I looked for the strain along [100] under uniaxial stress that gives PdPtSiGe (Pm) a volume per atom of 15.603 Å³, allowing 0.004 Å³ either way. The calculations use PBEsol in SIESTA. The available runs cover 0, +0.8, +1.6 and +2.4 % and nothing in between.

The run at +1.6 % comes out at 15.573 Å³. At this point the value was too low, and it is known that stretching a crystal usually gives it more volume. Following that, I tried +2.4 %, which gave 15.604 Å³. This lies close enough to the target of 15.603 Å³, and I stopped after two runs. By interpolation between runs, the value would be exactly 15.603 Å³ at about +2.374 %.